## Share of As replaced by Sb required for a target lattice parameter a in Al4As3P (P-43m)

Calculations with WC in SIESTA are used to find the share of As replaced by Sb at which Al4As3P (P-43m) has a lattice parameter a of 6.025 Å, within 0.020 Å. The available settings are limited to 0, 33.3, 66.7 and 100 %.

A value of 5.777 Å results from the initial run at 33.3 %. The value lies below the target. To establish the direction, a further run is made at 66.7 %, which gives 5.895 Å. The change was in the right direction but too small. A further step to 100 % is made and gives 6.012 Å. The result is close enough to 6.025 Å, so the search is ended. In total, three runs were made.

The runs described above are collected in the following table in chronological order.

| share replaced (%) | a (Å) |
|---|---|
| 33.3 | 5.777 |
| 66.7 | 5.895 |
| 100 | 6.012 |